### Screening crystals of space group R3m for a target maximum zone-centre phonon frequency without LO shift

We search 11 crystals of space group R3m for one with a maximum zone-centre phonon frequency without LO shift of 900.92 cm⁻¹, give or take 30.00 cm⁻¹, running SevenNet-l3i5+D3(BJ) in SevenNet for one candidate at a time. We already have the mean atomic mass of each candidate, listed here:

| candidate | mean atomic mass (u) |
|---|---|
| Zn4CdTe5 | 101 |
| RbLiIBr | 75 |
| BaCdSO | 74 |
| BaCaSO | 56 |
| MgZnSe2 | 62 |
| RbLiTaNbO6 | 46 |
| BaPbSO | 98 |
| YAgI2F2 | 81 |
| Si4SnC5 | 29 |
| KNbSe3 | 74 |
| CsLiTaNbO6 | 51 |

For crystals of space group R3m, earlier results link a higher mean atomic mass to a lower maximum zone-centre phonon frequency without LO shift in most cases. That guides which candidate comes next.

1. We start with BaPbSO and get 292.71 cm⁻¹.
2. We need a higher value and turn to CsLiTaNbO6, with a lower mean atomic mass of 51 u. It returns 865.21 cm⁻¹.
3. From the last two results, a straight line places the target at a mean atomic mass of about 48 u. RbLiTaNbO6, with 46 u, lies closest and yields 903.06 cm⁻¹.

The result meets the target of 900.92 cm⁻¹, so this crystal is the answer.